Here the question is which of 12 crystals of two elements reaches a minimum direct gap of 7.093 eV within 0.200 eV, answered by calculating one candidate at a time with TM in VASP. All crystal structures were relaxed beforehand with r2SCAN+rVV10.

Already available for all candidates is the mean atomic mass, as listed here.

```
candidate,mean atomic mass (u)
GeS (Pnma),52.34
PtS2 (P6_3mc),86.40
PbS (rock salt),119.63
PbO (P4/nmm),111.60
WTe2 (R3m),146.35
GeSe (Pnma),75.80
CO2 (Pa-3),14.67
MoTe2 (P6_3/mmc),117.05
WSe2 (R3m),113.93
CO2 (rutile),14.67
WS2 (R3m),82.65
ZrS2 (P6_3mc),51.78
```

Since, for crystals of two elements, a higher mean atomic mass has mostly been found together with a smaller minimum direct gap, this trend served as a guide for the choice.

To begin, MoTe2 is taken, giving a minimum direct gap of 1.012 eV.

Below target. Next is CO2 (Pa-3), chosen for its lower mean atomic mass (14.67 u), with the result 6.910 eV.

This matches 7.093 eV within the tolerance, and the search ends with this crystal.